We want the shear strain between [100] and [001] at which La2MnSb4 (P-4m2) has a mean nearest-neighbour distance of 2.895 Å, give or take 0.003 Å, and find it with PBEsol in VASP. Only the settings 0, +1.8, +3.6 and +5.4 % are available for runs.

We start at +5.4 %, which gives 2.887 Å. With the first run at the end of the available range and its result too low, the search can only move one way. Next is +3.6 %, which gives 2.901 Å. No setting meets the tolerance. The target of 2.895 Å lies between the results for +3.6 % and +5.4 %, which are neighbours among the available settings, but neither is close enough. The nearer of the two is +3.6 %, at 2.901 Å. A straight line between the two results reaches the target at about +4.4 %.